# Screening crystals that contain gallium by band gap

The question is which of 10 crystals that contain gallium comes within 0.050 eV of a band gap of 1.484 eV. Calculations with rVV10 in Quantum ESPRESSO check one candidate at a time. All structures were relaxed with PBEsol before these calculations.

The mean atomic mass of every candidate is already known:

```
candidate     structure  mean atomic mass (u)
ScGaN2             R-3m                 35.67
GaSb        zinc blende                 95.74
GaInBiAs           Pmm2                117.11
GaIn2P3           I-4m2                 65.38
Y2GaInN4            R3m                 52.30
Hf4GaN3        P6_3/mmc                103.21
AlGa2Sb3           P3m1                 88.62
YGaN2            Pmc2_1                 46.66
Ga2BSb3            P3m1                 85.92
GaCu2AgTe4        I-42m                101.89
```

Earlier results on crystals that contain gallium guide the selection. Where the mean atomic mass is higher, the band gap is mostly smaller. For YGaN2, the first candidate, the calculation gives 1.177 eV. The value is too low. Next comes ScGaN2, with a lower mean atomic mass of 35.67 u, and it gives 1.466 eV. The candidate ScGaN2 meets the target with 1.466 eV, after two runs.